### Matching a target elastic constant C12 within crystals of space group P-43m that contain tin

Aim: find which of 8 crystals of space group P-43m that contain tin has an elastic constant C12 of 44.25 GPa, within 4.00 GPa. The elastic constant C12 is calculated with LDA in CP2K, one candidate at a time. The formation energy of every candidate is known from earlier calculations:

\begin{tabular}{lr}
\hline
candidate & formation energy (eV/atom) \\
\hline
Ge7Sn & 0.033 \\
Si5Sn3 & 0.133 \\
Si3SnC4 & 0.099 \\
SnC7 & 1.268 \\
Sn5C3 & 1.022 \\
Si3Sn5 & 0.128 \\
Si7Sn & 0.069 \\
Ge3Sn5 & 0.048 \\
\hline
\end{tabular}

Earlier data on crystals of space group P-43m that contain tin: formation energy and elastic constant C12 mostly rise together. So a higher formation energy points to a higher elastic constant C12. This guides the selection. First candidate: SnC7. Its elastic constant C12 comes out at 158.44 GPa. Too high. So the next candidate has a lower formation energy. This is Ge7Sn, at 0.033 eV/atom. Result: 43.07 GPa. This is the crystal we were looking for. No further candidate is needed.